The aim is to find, among 11 crystals of space group Immm, one whose density comes to 8.3 g/cm³, within 0.3 g/cm³. I ran PBEsol in GPAW for one candidate at a time. I already had the mean atomic mass of each candidate. The list follows.

| candidate | mean atomic mass (u) |
|---|---|
| LuTa2AlO8 | 57.65 |
| Zr2HfTiO8 | 44.73 |
| ReW3 | 184.43 |
| InAgAu2Sn2 | 142.34 |
| ScHfB4 | 44.45 |
| TiVSi2 | 38.74 |
| CdPb2S3 | 103.83 |
| HgPb2S3 | 118.53 |
| HfTa2C3 | 96.07 |
| ZnPb2S3 | 95.99 |
| Ba2PdO3 | 71.51 |

Among crystals of space group Immm, the earlier calculations mostly pair a higher mean atomic mass with a higher density. I applied this rule only to crystals of space group Immm when choosing the next candidate. For the first candidate, Zr2HfTiO8, I obtained 6.2 g/cm³. Too low. I picked Ba2PdO3 next, with a higher mean atomic mass of 71.51 u, and obtained 6.9 g/cm³. Following a straight line through the last two results leads to a mean atomic mass of about 125.07 u. I ran HgPb2S3, the nearest remaining candidate at 118.53 u, and obtained 8.2 g/cm³. Since this result is within the tolerance, I stopped here. This is the crystal the search was for.